### Finding the share of S replaced by P that gives YS (rock salt) a chosen Grüneisen parameter

The Grüneisen parameter of YS (rock salt) should come to 1.87, within 0.02. The question is which share of S replaced by P achieves this. Runs with PBEsol in VASP are used to find out. The search is limited to 0, 25, 50, 75 and 100 %. Runs cannot be made at any other setting.

The opening run uses 50 %. It yields 1.58.

The result lies below the target. A second setting is needed to see the trend. At 100 %, the value is 1.43.

The target lies the other way. The next setting is 0 %. It yields 1.86.

This is within the tolerance. The search ends.

The table lists all runs described above. They appear in the order they were made.

```
share replaced (%),Grüneisen parameter at 300 K
50,1.58
100,1.43
0,1.86
```